Looking for a formation energy of −0.47 eV/atom within 0.06 eV/atom among 11 crystals that contain antimony, calculating one candidate at a time with PBE in GPAW 26.7.0. Known mean atomic mass values for the candidates:

```
candidate            mean atomic mass (u)
Ge2BiSb3Te8 (Cm)                      124
SrHfAu8Sb4 (C2/m)                     166
La2Ga3Ir2Sb3 (Cm)                     124
InSb (zinc blende)                    118
CdSnSb2 (R3m)                         119
BaCd2BiSb (P3m1)                      139
Ga2InSb2As (P3m1)                      95
MnSnSbAsO8 (Cm)                        42
Sr5SbP2O12 (P2/m)                      41
Cs2InSbBrCl5 (I4mm)                    76
Mg2CdSbCl3 (P4/mmm)                    56
```

Earlier work on crystals that contain antimony suggests a rule of thumb: where the mean atomic mass is higher, the formation energy is mostly higher too. We follow it here.

1. First candidate: Cs2InSbBrCl5, with a formation energy of −1.39 eV/atom.
2. That falls short. Trying a higher mean atomic mass with La2Ga3Ir2Sb3 (124 u) gives −0.63 eV/atom.
3. Drawing a straight line through the two latest points suggests a mean atomic mass near 134 u. So next is BaCd2BiSb (139 u): −0.49 eV/atom.

So this crystal is the one the search was after. Done after three runs.